This search asks which strain along [100] under uniaxial stress gives SnPbTeSe (P4/mmm) a volume per atom of 31.42 Å³, with a tolerance of 0.02 Å³. The answer comes from a series of calculations with PET-MAD-S 1.6 in UPET 0.3.1. Only -1.5, 0, +1.5 and +3 % are available as settings for the runs, and any answer must be chosen from among them.

The first run is made at +3 % and gives a value of 31.70 Å³. Because the current value is too high, we need to push it the other way. Here a basic physical fact helps: stretching a crystal usually gives it more volume. Following it, we choose 0 % and obtain 31.43 Å³. The result lies within the tolerance, which means the search is finished. Reaching 31.42 Å³ took two runs.